**Picking a crystal by Young's modulus among crystals of space group P-3m1**

We search 12 crystals of space group P-3m1 for a Young's modulus of 53 GPa, within 10 GPa, using PET-OMat-S calculations in UPET, one candidate after another. The table below lists the mean nearest-neighbour distance of every candidate, taken from earlier calculations.

```
candidate,mean nearest-neighbour distance (Å)
Sc2TiRu3,2.70
YAlN2,2.24
CoPtTe2,2.68
Hf2TiC3,2.26
LaAl2N3,2.19
TaNbN2,2.24
BaSr2Fe3O9,2.13
VCo2Si6,2.33
Ti4Cr2CN,2.26
LiCu4S4,2.27
BaCaLi2Bi2,3.09
CrFeSb2,2.64
```

To pick the next candidate, we use a trend seen in earlier results for crystals of space group P-3m1: a larger mean nearest-neighbour distance mostly comes with a lower Young's modulus.

We start with LaAl2N3. Its Young's modulus comes out as 172 GPa.

The result is too high, so the search moves to a larger mean nearest-neighbour distance. For VCo2Si6, with 2.33 Å, the value is 154 GPa.

Since the result is too high, we pick a crystal with a larger mean nearest-neighbour distance, namely CrFeSb2 (2.64 Å), and get 140 GPa.

That is too high, so the next candidate should have a larger mean nearest-neighbour distance: Sc2TiRu3, with 2.70 Å. It gives 167 GPa.

Contrary to the rule of thumb, the result for Sc2TiRu3 lies further from the target, which shows that mean nearest-neighbour distance is not all that matters. We carry on. With the value above the target, BaCaLi2Bi2 is chosen for its larger mean nearest-neighbour distance of 3.09 Å. It yields 55 GPa.

This crystal matches the target of 53 GPa within the tolerance, so it is the one we were looking for.